We want the biaxial strain in the (100) plane at which Cr2AlAs (P2_1) has a mean nearest-neighbour distance of 2.374 Å, give or take 0.003 Å, and find it with PBEsol in VASP. We can run calculations at -3, -1.5, 0, +1.5 and +3 % and at no other settings.

At +1.5 %, the first value obtained is 2.390 Å.

As stretching a crystal usually moves its atoms apart, and the result so far is too high, 0 % is tried next. It yields 2.374 Å. That is within the tolerance, and the search is complete.